To locate the strain along [100] under uniaxial stress that brings the uniaxial stress of Zr2HfTiO8 (I-42m) to 8.7 GPa (tolerance 0.8 GPa), we carried out a series of SevenNet-l3i5+D3(BJ) calculations with SevenNet 0.13.0. Calculations are available only at the following settings: -3, -1.5, +1.5 and +3 %.

An initial calculation at +1.5 % yields 4.1 GPa. Because more stretching needs more tensile stress, a value that is too low indicates on which side the target lies. The next run was therefore made at +3 % and yielded 8.1 GPa. With the target of 8.7 GPa reproduced within the tolerance, the search is complete.